Among 12 crystals of space group P6_3/mmc that contain tungsten, we seek one with a density of states near the Fermi level of 0.75 states/eV per atom (within 0.03 states/eV per atom). Candidates are calculated singly, with PBEsol in VASP, until one meets this. Each candidate's mean nearest-neighbour distance, known from earlier work of this kind, is given in the table that follows.

\begin{tabular}{lr}
\hline
candidate & mean nearest-neighbour distance (Å) \\
\hline
Zr2WC & 2.4473 \\
WN & 2.1618 \\
AlW2C & 2.2803 \\
WB2 & 1.9332 \\
Co3W & 2.4632 \\
CdWN2 & 2.1947 \\
WMoN2 & 2.1593 \\
Rh3W & 2.6738 \\
RuWN2 & 2.1349 \\
Ru3W & 2.6726 \\
WMo2N & 2.2958 \\
WMoC2 & 2.1856 \\
\hline
\end{tabular}

For crystals of space group P6_3/mmc that contain tungsten, previous results indicate that the density of states near the Fermi level is mostly higher where the mean nearest-neighbour distance is larger. The search makes use of this when choosing the next crystal. The first candidate is RuWN2, whose density of states near the Fermi level comes out as 0.71 states/eV per atom. Since the value falls short of the target, the next candidate should have a larger mean nearest-neighbour distance. This is WN, at 2.1618 Å, which yields 0.31 states/eV per atom. The result for WN moved away from the target, against the rule of thumb, so mean nearest-neighbour distance is not all that counts. The search goes on. Since the value falls short of the target, the next candidate should have a larger mean nearest-neighbour distance. This is Co3W, at 2.4632 Å, which yields 0.73 states/eV per atom. Since this agrees with 0.75 states/eV per atom, the crystal sought has been found, after three runs.